Calculations with PBEsol in VASP are made for one candidate at a time to find which of 13 films that contain caesium has a work function of 2.208 eV to within 0.090 eV. Table of mean nearest-neighbour distances for all candidates, taken from earlier calculations:

```
candidate	crystal structure	film	mean nearest-neighbour distance (Å)
CsCd2(110)	–	8 Å, Cd at the surface	3.6169
Cs2K(001)	–	8 Å, Cs at the surface	4.9429
CsRbPt3S4(110)	Fmm2	8.3 Å	2.5423
CsRb3K2(010)	–	13 Å, K at the surface	4.8294
CsRb3(110)	Fm-3m	16.0 Å	4.8752
CsBa2(110)	–	8 Å, Ba at the surface	4.5354
CsRb3Na2(010)	–	13 Å, Na at the surface	4.4570
CsO2(001)	I4/mmm	17.9 Å	1.8536
CsCoCuS2(100)	I-4m2	5.7 Å	2.4256
CsBa3Sr(100)	–	11 Å, Cs at the surface	4.2324
CsLaSi4(110)	C222_1	6.7 Å	2.6917
CsC8(10-10)	P6/mmm	17.2 Å	1.6220
CsNdTe2(11-20)	R-3m	4.6 Å	3.2028
```

For films that contain caesium, earlier results link a larger mean nearest-neighbour distance to a mostly smaller work function. The next candidate is chosen on that basis. The search begins with CsCd2(110), for which the result is 2.971 eV. Since the result is above target, CsBa2(110) is chosen for its larger mean nearest-neighbour distance of 4.5354 Å. It gives 2.457 eV. The value exceeds the target. Next is CsRb3(110), which has a larger mean nearest-neighbour distance (4.8752 Å). Result: 2.239 eV. The search ends here with this crystal. Total: three runs.